Which of 8 lead-doped crystals has a substitution energy of 9.2 eV, within 0.3 eV? Calculations with PBEsol in VASP 6.6.1 answer this, one candidate at a time. For each of the candidates, the distance to the site's neighbours has been determined in previous calculations. The values are as follows.

<table>
<tr><th>candidate</th><th>crystal structure</th><th>defect</th><th>mean distance to neighbours (Å)</th></tr>
<tr><td>LiAlO2</td><td>R-3m</td><td>Pb-doped, +1% biaxial strain in the (0001) plane, cell of 52 atoms</td><td>2.2149</td></tr>
<tr><td>GaIn3O6</td><td>R3</td><td>Pb-doped, cell of 40 atoms</td><td>2.3047</td></tr>
<tr><td>CdAuSn2</td><td>P-3m1</td><td>Pb-doped, cell of 36 atoms</td><td>3.1276</td></tr>
<tr><td>Bi2SbSe3</td><td>P-3m1</td><td>Pb-doped, cell of 24 atoms</td><td>3.0709</td></tr>
<tr><td>AlBSb2</td><td>R3m</td><td>Pb-doped, cell of 28 atoms</td><td>2.8204</td></tr>
<tr><td>Zr2HfN3</td><td>P-3m1</td><td>Pb-doped, cell of 24 atoms</td><td>2.4530</td></tr>
<tr><td>AlInCdO4</td><td>R3m</td><td>Pb-doped, +1.5% biaxial strain in the (0001) plane, cell of 28 atoms</td><td>2.2962</td></tr>
<tr><td>TaBiSN2</td><td>P-6m2</td><td>Pb-doped, cell of 30 atoms</td><td>2.4837</td></tr>
</table>

Earlier results for lead-doped crystals show that those with a larger distance to the site's neighbours mostly have a lower substitution energy. This guides the choice among the candidates.

For the first candidate, Pb-doped AlBSb2, the substitution energy is found to be 1.5 eV. Since the result falls short of the target, we turn to a smaller distance to the site's neighbours and take Pb-doped LiAlO2, with 2.2149 Å, which gives 9.2 eV. This is the crystal that was sought, and the search ends here.